The question is simple to state: what biaxial strain in the (100) plane gives TiCoMo (Ima2) a density of states near the Fermi level of 1.01 states/eV per atom, to within 0.01 states/eV per atom? Calculations with r2SCAN+rVV10 in the unnamed plane-wave code provide the answer. I can only run the calculation at the following settings: -1.2, 0, +1.2 and +2.4 %.

I begin at 0 %, which gives 0.98 states/eV per atom. That is too low, and a single run does not tell me which way to go, so I make a second run at -1.2 %. It gives 0.95 states/eV per atom.

The linear estimate from the last two runs puts the target at about +1.2 %. The nearest setting I can use is +1.2 %, and there I get 1.01 states/eV per atom. That is close enough to the target of 1.01 states/eV per atom, and I stop after three runs.